This section seeks the pressure that brings the minimum direct gap of GeBi4Te7 (P-3m1) to 0.321 eV within 0.004 eV, using a series of LDA calculations in PySCF 2.15.1. Relaxation of the crystal structures was carried out in advance with rVV10. The set of settings at which calculations were possible is limited to 0, 2, 4 and 6 GPa.

The first calculation, at 4 GPa, gives 0.306 eV. As the value is too low and the direction of change is not yet known, a further calculation is performed at 0 GPa. It gives 0.365 eV. Between 0 GPa and 4 GPa the value passes through the target. A calculation at 2 GPa, inside this range, gives 0.323 eV. The target is thus reached within the tolerance, and the search ends here.

The runs described above are collected in the following table, in the order in which they were carried out.

\begin{tabular}{lr}
\hline
pressure (GPa) & minimum direct gap (eV) \\
\hline
4 & 0.306 \\
0 & 0.365 \\
2 & 0.323 \\
\hline
\end{tabular}